We search 8 crystals that contain tin for a minimum direct gap of 1.533 eV, within 0.030 eV, calculating one candidate at a time with RPBE in GPAW 26.7.0. The crystal structures had been relaxed beforehand with a different method, PBE+D3(BJ). Each candidate's mean atomic mass is known already. These values are listed below.

| candidate | structure | mean atomic mass (u) |
|---|---|---|
| HfSn2S6 | P-3m1 | 67.59 |
| PtSn2S6 | P-3m1 | 69.43 |
| ZrSn2S6 | P-3m1 | 57.89 |
| SnSe2 | CdI2 type | 92.22 |
| HfSnS4 | P-3m1 | 70.91 |
| SnCl4 | C2/c | 52.10 |
| ZrSnSe3S | P3m1 | 79.82 |
| HfSnSe3S | P3m1 | 94.36 |

For crystals that contain tin, earlier results indicate that the mean atomic mass and the minimum direct gap mostly move in opposite directions, with a higher mean atomic mass going with a smaller minimum direct gap. We let this guide the search.

1. The first candidate is HfSnSe3S, whose minimum direct gap comes out at 1.014 eV.
2. As this falls short, the next choice is ZrSnSe3S, whose mean atomic mass of 79.82 u is lower, and its result is 0.944 eV.
3. Contrary to the rule of thumb, ZrSnSe3S takes us further from the target. The mean atomic mass evidently does not decide everything, and we go on from here. Since the result is below the target, we turn to a crystal with a lower mean atomic mass, namely ZrSn2S6 (57.89 u). It gives 1.533 eV.

This crystal satisfies the target of 1.533 eV, which ends the search.